We search 10 crystals of four elements for an effective hole mass of 1.15 mₑ, within 0.04 mₑ, calculating one candidate at a time with PBE+D3 in SIESTA. The table below collects the band gap of each candidate, as earlier calculations give it.

| candidate | structure | band gap (eV) |
|---|---|---|
| Ga8Te3Se3S2 | Pm | 0.5 |
| Mg2CdHg2S5 | I-4m2 | 1.1 |
| Si3GeAs4O2 | P1 | 0.7 |
| Al3SbAsP | Imm2 | 1.2 |
| Mg6TeSeS4 | R3 | 2.7 |
| MgZnSiO4 | Imma | 3.1 |
| MgZn2PbTe4 | P-4m2 | 1.0 |
| CaCdC2O6 | R-3 | 3.5 |
| Al8Te3Se3S2 | Pm | 1.0 |
| Ga7InSe4S4 | Cm | 0.9 |

If we look at earlier results for crystals of four elements, a larger band gap mostly comes with a larger effective hole mass. We choose the next candidate with that in mind.

We begin with MgZn2PbTe4 and get 0.69 mₑ. That is too low, so we pick a crystal with a larger band gap: Mg2CdHg2S5, at 1.1 eV, which gives 0.38 mₑ. The result for Mg2CdHg2S5 moves away from the target, against the rule of thumb, so band gap is not all that matters. We keep searching. Since we're below the target, we try Mg6TeSeS4, with its larger band gap of 2.7 eV. It gives 0.75 mₑ. Since we're below the target, we try CaCdC2O6, with its larger band gap of 3.5 eV. It gives 2.03 mₑ. If we draw a straight line through the last two points, the target sits near a band gap of 3.0 eV. The closest remaining candidate is MgZnSiO4, at 3.1 eV, and it gives 1.14 mₑ. Here we find it: this is the crystal we are after.